Finding a crystal with a chosen work function among films that contain silicon

This search goes through 13 films that contain silicon to find one with a work function of 4.71 eV within 0.06 eV. The calculations use r2SCAN in the unnamed code, one crystal at a time.

The table below gives the mean nearest-neighbour distance of the candidates, as obtained in earlier calculations.

```json
[
  {"candidate": "Nb3W2Si5C10(11-20)", "crystal structure": "–", "film": "8 Å, W at the surface", "mean nearest-neighbour distance (Å)": 1.8957},
  {"candidate": "Co2CuAgSi4(010)", "crystal structure": "–", "film": "11 Å, Ag at the surface", "mean nearest-neighbour distance (Å)": 2.3028},
  {"candidate": "CoNiSi2(010)", "crystal structure": "Pmc2_1", "film": "17.2 Å", "mean nearest-neighbour distance (Å)": 2.2417},
  {"candidate": "Hf3Si2(101)", "crystal structure": "P4/mbm", "film": "8.0 Å", "mean nearest-neighbour distance (Å)": 2.6051},
  {"candidate": "NiSi(100)", "crystal structure": "Pnma", "film": "13.0 Å", "mean nearest-neighbour distance (Å)": 2.2620},
  {"candidate": "Ti2SiGe(010)", "crystal structure": "–", "film": "7 Å, Ge at the surface", "mean nearest-neighbour distance (Å)": 2.6284},
  {"candidate": "Ru2Si(100)", "crystal structure": "Pnma", "film": "10.5 Å", "mean nearest-neighbour distance (Å)": 2.4403},
  {"candidate": "CoNi2Si6(100)", "crystal structure": "I4/mmm", "film": "3.8 Å", "mean nearest-neighbour distance (Å)": 2.2494},
  {"candidate": "WMo2Si6(001)", "crystal structure": "C222", "film": "6.6 Å", "mean nearest-neighbour distance (Å)": 2.5164},
  {"candidate": "LaNiSi(100)", "crystal structure": "I4_1md", "film": "10.5 Å", "mean nearest-neighbour distance (Å)": 2.5467},
  {"candidate": "LaCoSi(100)", "crystal structure": "P4/nmm", "film": "6.0 Å", "mean nearest-neighbour distance (Å)": 2.4684},
  {"candidate": "Ni2SiGe(100)", "crystal structure": "P2_1", "film": "9.2 Å", "mean nearest-neighbour distance (Å)": 2.3276},
  {"candidate": "Co2NiSi6(100)", "crystal structure": "I4/mmm", "film": "7.5 Å", "mean nearest-neighbour distance (Å)": 2.2922}
]
```

In earlier results for films that contain silicon, crystals with a larger mean nearest-neighbour distance were mostly found to have a smaller work function. This is taken into account when selecting the next candidate. The search begins with Hf3Si2(101). Its calculated work function is 3.76 eV. That is below the target, so we choose Ni2SiGe(100), whose mean nearest-neighbour distance of 2.3276 Å is smaller. It gives 4.70 eV. The search ends with Ni2SiGe(100), whose result of 4.70 eV meets the target after two runs.